I looked for a crystal among 16 crystals that contain gallium with a band gap of 3.801 eV, give or take 0.200 eV. Each candidate was calculated in turn with PBE in the unnamed code. From earlier calculations I have the formation energy for every candidate:

| candidate | formation energy (eV/atom) |
|---|---|
| LuAl2GaO6 (R3) | −2.732 |
| Ga4FeAgSe8 (C2) | −0.441 |
| Al5GaAs6 (P31m) | −0.460 |
| GaIn2SbAs2 (I4mm) | 0.049 |
| Sc2Ta2GaAs (F222) | −0.512 |
| AlGaInN3 (Cm) | −0.479 |
| GaInS3 (R-3) | −0.510 |
| Sc3GaN4 (P4/mmm) | −1.378 |
| GaIn3As4 (P3m1) | −0.235 |
| La3Ga2TlPd3 (P-6) | −0.620 |
| Ga2O3 (R-3c) | −1.794 |
| Ca2Al7GaO14 (P1) | −2.912 |
| GaIn2SbAs2 (Imm2) | −0.220 |
| LiGaO2 (P6_3/mmc) | −1.778 |
| ZnGa2Se4 (I-4) | −0.647 |
| GaIn4As5 (I-4m2) | −0.248 |

For crystals that contain gallium, earlier results point to a pattern: a higher formation energy usually comes with a smaller band gap. That is what I went by here. I began with AlGaInN3 and got 0.955 eV. Below the target, so I went to a lower formation energy. LuAl2GaO6 (−2.732 eV/atom) gives 3.934 eV. This crystal fits the target within the tolerance, and I stopped the search after two runs.